### Search over pressure for a target density of CuPt (R-3m)

At which pressure does the density of CuPt (R-3m) reach 16.7 g/cm³, within 0.1 g/cm³? PBEsol calculations in VASP answer this. Only 0, 5, 10, 15 and 20 GPa are available as settings for the runs.

The first run, at 0 GPa, gives 16.0 g/cm³.

So far the result is too low, and pressure raises the density. The search therefore moves to 5 GPa and obtains 16.4 g/cm³.

From a straight line through the last two points, the target lies at about 8.8 GPa. At 10 GPa, the nearest available setting, the run gives 16.7 g/cm³.

The result is close enough to 16.7 g/cm³, and the search ends here.